Runs with PBE in VASP determine at which biaxial strain in the (001) plane the density of PdRuSi2 (P2_1/m) comes to 7.49 g/cm³, within 0.01 g/cm³. Runs can be made at -1, 0, +1 and +2 % and at no other settings.

The first run, at 0 %, gives 7.67 g/cm³. The current value is too high, and stretching a crystal usually lowers its density. The search therefore moves to +2 %, which yields 7.49 g/cm³. This satisfies the target within tolerance, and the search ends.